# A search among crystals that contain phosphorus for a target minimum direct gap

Which of 15 crystals that contain phosphorus has a minimum direct gap of 1.002 eV, within a tolerance of 0.090 eV? To answer this, the minimum direct gap of individual candidates is calculated in turn with revPBE in GPAW 26.7.0. The crystal structures used in these calculations had previously been relaxed with PBEsol. Each candidate is listed below together with its mean atomic mass, which is already known.

| candidate | mean atomic mass (u) |
|---|---|
| Al3As2P (Cc) | 43.6 |
| Ga5As3P2 (Cm) | 63.5 |
| Al3As2P (Imm2) | 43.6 |
| AlGa5As3P3 (Pmm2) | 57.8 |
| MgSiP2 (I-42d) | 28.6 |
| LiTaP3HO10 (C2) | 27.6 |
| GaP (zinc blende) | 50.3 |
| In7As3P4 (Cm) | 82.3 |
| In6AsP5 (C222) | 76.6 |
| Ga2AsP (Cm) | 61.3 |
| Al3AsP2 (P3m1) | 36.3 |
| B4SbAs2P (P-42m) | 43.2 |
| Ga3As2P (P6_3mc) | 65.0 |
| B6P (R-3m) | 13.7 |
| Ga2In2As3P (P3m1) | 78.1 |

Earlier results for crystals that contain phosphorus show that those with a higher mean atomic mass mostly have a smaller minimum direct gap. This tendency guides the choice of candidates here. The calculation for MgSiP2, taken first, gives 1.329 eV. The result is above the target, which points to a crystal with a higher mean atomic mass. For Al3AsP2, with a mean atomic mass of 36.3 u, the value obtained is 2.510 eV. The result for Al3AsP2 moved away from the target, contrary to the rule of thumb, which shows that the mean atomic mass is not the only factor. Since the result exceeds the target, the next candidate is chosen with a higher mean atomic mass. This is In6AsP5, with a mean atomic mass of 76.6 u, and its calculation yields 0.595 eV. A linear estimate from the last two results puts the target near a mean atomic mass of 68.0 u. The closest remaining candidate is Ga3As2P (65.0 u), which yields 0.910 eV. Drawing a straight line through the two most recent results, the target corresponds to a mean atomic mass of roughly 61.6 u. Among the candidates left, Ga2AsP, with 61.3 u, lies closest, and its calculation gives 0.967 eV. The deviation from the target lies within the tolerance. This crystal is accordingly the one sought, found after five runs.